To pin down the strain along [001] under uniaxial stress at which BaZr2PbO6 (Pmm2) had a mean nearest-neighbour distance of 2.2103 Å, within 0.0006 Å, a series of PBE runs was made in CP2K. Only a fixed set of settings was available for the simulations: -1.6, -0.8, 0, +0.8 and +1.6 %.

A first calculation at 0 % yielded 2.2091 Å.

That was too low, and a single run could not show which way to go, so a second run followed at -1.6 %. It gave 2.2138 Å.

Since -1.6 % and 0 % bracketed the target, -0.8 % was tried next and gave 2.2123 Å.

In the end the target of 2.2103 Å was bracketed but not met. The results for the neighbouring settings -0.8 % and 0 % both fell outside the tolerance, with 0 % nearer at 2.2091 Å. Joining them with a straight line gave an estimate of about -0.30 % for the point where the target would be reached.

The following table gathers the runs described so far, from first to last.

| strain (%) | mean nearest-neighbour distance (Å) |
|---|---|
| 0 | 2.2091 |
| -1.6 | 2.2138 |
| -0.8 | 2.2123 |